Goal: a density of 4.96 g/cm³ for TiC (rock salt), within 0.01 g/cm³, by adjusting the pressure. All runs use r2SCAN in the unnamed plane-wave code. The available settings are 0, 3, 6 and 9 GPa. I cannot run the calculation at any other value.

I start at 0 GPa, which gives 4.91 g/cm³. So far the result has been too low. Pressure raises the density, which is why I chose 3 GPa for the next run. The result was 4.96 g/cm³. The value is within the tolerance, which completes the search in two runs.